At which share of Ge replaced by Si does the lattice parameter c of BaAlGeH (P3m1) reach 5.0758 Å, within 0.0010 Å? We answer this with PBEsol calculations in VASP. Our calculations admit no settings other than 0, 33.3, 66.7 and 100 %.

A first calculation at 100 % returns 5.0728 Å.

With the first run at the outermost setting and its value too low, all remaining settings lie on a single side. The calculation therefore continues with 66.7 %, which yields 5.0794 Å. No available setting meets the target of 5.0758 Å. It lies between the results for the neighbouring settings 66.7 % and 100 %, but both miss the tolerance. The search reports 100 % as the closest, with 5.0728 Å, and a linear interpolation places the target at about 85 %.